## Band gap across crystals of space group C2/m

Which of 13 crystals of space group C2/m has a band gap of 2.7 eV, within 0.2 eV? Candidates are calculated one at a time with HSE06@PBE in GPAW. Structures were relaxed beforehand with PBEsol.

Already available for every candidate is the mean atomic mass, listed here.

```
candidate	mean atomic mass (u)
SiSn	73.40
Zn2Sn3O8	47.30
Mg3SbAs	53.92
Zn3Si2GeN6	34.08
SiO2	20.03
Mg5CdO6	27.49
In4GeO8	50.76
Pb2OF5	65.67
SrCa3O4	33.98
Li2CdSiO4	27.30
Mg2ZnCdSe4	67.79
NbNO	40.97
SrH2CClO3	23.14
```

Among crystals of space group C2/m, a higher mean atomic mass has mostly gone with a smaller band gap in earlier results, so the choice is made with that in mind. Starting with Zn2Sn3O8, the result is 3.2 eV. The result lies above the target, so the search moves to a higher mean atomic mass. In4GeO8, at 50.76 u, gives 2.6 eV. Close enough to 2.7 eV. This crystal is the one, found after two runs.